### CoCuAg2 (C2/m): setting the surface energy through the choice of thickness of a film with (010) faces

To find the thickness of a film with (010) faces at which CoCuAg2 (C2/m) has a surface energy of 1.376 J/m² (within 0.005 J/m²), I ran a series of EAM calculations in LAMMPS 22 Jul 2025. The available settings are limited to 4, 5.4, 6.7 and 8 Å, so the answer has to be taken from among these.

At 6.7 Å, the calculation gives 1.299 J/m². This falls short of the target. To find out which direction raises it, a second run at 8 Å was made, giving 1.284 J/m².

This took the value further from the target. A run on the other side, at 5.4 Å, gave 1.302 J/m². The direction was correct but the step too short, so I went on to 4 Å, which gave 1.376 J/m². The result is within the tolerance, which ends the search after four runs.